## Searching among crystals of four elements for a crystal with a chosen density

The aim is to find which of 15 crystals of four elements has a density of 4.625 g/cm³, within 0.300 g/cm³, calculating one candidate at a time with PBEsol in VASP 6.6.1. Known values of mean atomic mass for the candidates are collected below.

| candidate | mean atomic mass (u) |
|---|---|
| LaLu5Sc2O12 (Cm) | 64.78 |
| ZnCd3Se3S (Cm) | 83.95 |
| GaSb3Te5Se (Imm2) | 115.20 |
| B6SbAsP4 (C222) | 32.12 |
| Mg6SbAs2P (Fmm2) | 44.84 |
| Ga6SbAsP4 (Cm) | 61.58 |
| Ga3BSbP3 (P3m1) | 54.33 |
| K4TaNb3S12 (R3m) | 50.04 |
| Nb2Si2CN (P4mm) | 44.67 |
| Mg2NbAlO6 (Fm-3m) | 26.45 |
| YCdPt2P (P4/nmm) | 124.49 |
| Al2Ga4SbN5 (Pm) | 43.72 |
| TiNb3Al2C2 (P3m1) | 50.57 |
| RhRu3W2Mo2 (Pm) | 120.71 |
| HfTi2IrSi4 (Pm) | 72.35 |

For crystals of four elements, earlier results indicate that density is mostly higher where mean atomic mass is higher. The search uses this to pick candidates.

For the first candidate, Mg6SbAs2P, the density comes out at 3.063 g/cm³. The value lies below the target. A candidate with a higher mean atomic mass is needed. Ga6SbAsP4, at 61.58 u, gives 4.707 g/cm³. This crystal is the one that was looked for, and the search ends here.